Which of 9 crystals of the CdI2 type has a formation energy of 0.3067 eV/atom within 0.0300 eV/atom? To answer this, candidates were calculated one after another using PBEsol as implemented in Quantum ESPRESSO. Each candidate's mean nearest-neighbour distance is already known from earlier calculations, and the values are tabulated as follows.

```
candidate	mean nearest-neighbour distance (Å)
Ta2Nb	2.90
MgAl2	2.87
Nb2C	2.18
Ti2N	2.07
NiRu2	2.59
Ta2C	2.18
V2C	2.00
CaSi2	2.59
CuPt2	2.61
```

The choice of the next candidate draws on earlier results for crystals of the CdI2 type, in which a larger mean nearest-neighbour distance was mostly accompanied by a higher formation energy.

The first calculation, for Ti2N, yields a formation energy of −1.4364 eV/atom. Since the result is too low, a candidate with a larger mean nearest-neighbour distance was selected, namely Ta2Nb (2.90 Å), which gives 0.2944 eV/atom. Its value matches the target of 0.3067 eV/atom within the tolerance, so this is the crystal being looked for.